Goal: find the thickness of a film with (11-20) faces at which MgZn2CdS4 (R3m) has a band gap of 2.699 eV (±0.030 eV). All runs used vdW-DF-cx in SIESTA. Geometries come from an earlier relaxation with PBEsol. Runs are only available at 3.9, 5.9, 7.8 and 9.8 Å.

I started at 9.8 Å and got 2.529 eV. Since the starting run used an extreme setting and fell short, everything left lies on one side of it. 7.8 Å is next and gives 2.647 eV.

Correct direction, too small a step. Next run at 5.9 Å: 2.716 eV. That is within the tolerance, so the search stops here.